This example shows how to search for the biaxial strain in the (001) plane that brings the maximum atomic spin moment of Ca2CoAg (P4/mmm) to 0.989 μB, within 0.010 μB. Each run is a PBEsol calculation in VASP 6.6.1. You cannot pick any setting you like, though. A run can be carried out at -2, -1, 0, +1 and +2 % only.

We begin at +2 %, which gives 1.017 μB.

Our first run sat at one end of the range of settings, and the value it gave was too high. The only way forward is towards the other end, so we try 0 % next and obtain 0.949 μB.

The last two runs define a straight line, which crosses the target near +1.2 %. The closest setting on offer is +1 %. It gives 0.988 μB.

That falls within the tolerance, and the search is complete.

The table below lists every run described above, in the order in which they were carried out.

```
strain (%)  max. spin moment of an atom (μB)
2                                      1.017
0                                      0.949
1                                      0.988
```